## Drude plasma energy of K (bcc) as a function of pressure

The aim is to find the pressure at which K (bcc) has a Drude plasma energy of 4.560 eV to within 0.030 eV. Each run is a PBE calculation in VASP. The accessible settings are limited to 0, 1, 2, 3 and 4 GPa.

Starting from 2 GPa gives 4.618 eV.

This is too high, and one run does not show which way to go. A second run at 3 GPa gives 4.724 eV.

A straight line through the two latest results crosses the target at roughly 1.5 GPa. With 1 GPa as the nearest available setting, the run gives 4.459 eV.

No setting meets the target. Adjacent settings 1 GPa and 2 GPa give results on either side of 4.560 eV, neither within the tolerance. With 4.618 eV, 2 GPa is the closer of the two. A linear estimate between them places the target at about 1.6 GPa.